Using PBE+D3 in CP2K 2026.2, we calculate the formation energy of candidates from a set of 16 crystals that contain gallium, one at a time, until one lies within 0.08 eV/atom of −0.32 eV/atom. Earlier calculations give the volume per atom for each of the candidates, as listed below.

<table>
<tr><th>candidate</th><th>structure</th><th>volume per atom (Å³)</th></tr>
<tr><td>MgGa2N2</td><td>R-3m</td><td>11.87</td></tr>
<tr><td>GaAlN2</td><td>P3m1</td><td>11.09</td></tr>
<tr><td>Ga2InBiO6</td><td>R-3</td><td>12.41</td></tr>
<tr><td>Al2Ga2Sb3P</td><td>Pm</td><td>27.29</td></tr>
<tr><td>Ga3InAs4</td><td>Amm2</td><td>24.86</td></tr>
<tr><td>GaInO2</td><td>R3m</td><td>15.49</td></tr>
<tr><td>LiGaSeS</td><td>P2/m</td><td>17.79</td></tr>
<tr><td>AlGaIn2S6</td><td>R3</td><td>20.05</td></tr>
<tr><td>Lu3GaO6</td><td>R3</td><td>12.77</td></tr>
<tr><td>GaBSbP3</td><td>P3m1</td><td>19.64</td></tr>
<tr><td>LiGa2AgTe4</td><td>I-4</td><td>30.12</td></tr>
<tr><td>GaN</td><td>zinc blende</td><td>11.71</td></tr>
<tr><td>AlGaSbP</td><td>Pmm2</td><td>24.89</td></tr>
<tr><td>GaS</td><td>P-6m2</td><td>21.64</td></tr>
<tr><td>GaIn3N4</td><td>P-43m</td><td>14.88</td></tr>
<tr><td>AlGa3O6</td><td>R3</td><td>9.68</td></tr>
</table>

The choice is guided by what earlier results show for crystals that contain gallium: where the volume per atom is larger, the formation energy is mostly higher as well.

First we calculate Ga2InBiO6 and get −1.56 eV/atom. Since the result is too low, the next candidate should have a larger volume per atom. We take GaS (21.64 Å³) and get −0.79 eV/atom. From a straight line through the last two results, the target should sit at a volume per atom of about 27.27 Å³. Al2Ga2Sb3P, with 27.29 Å³, is the nearest remaining candidate and gives −0.20 eV/atom. Fitting a straight line to the last two results gives a volume per atom of about 26.14 Å³. The best match left is AlGaSbP (24.89 Å³), which comes out at −0.31 eV/atom. This crystal meets the target of −0.32 eV/atom within the tolerance, so we stop after four runs.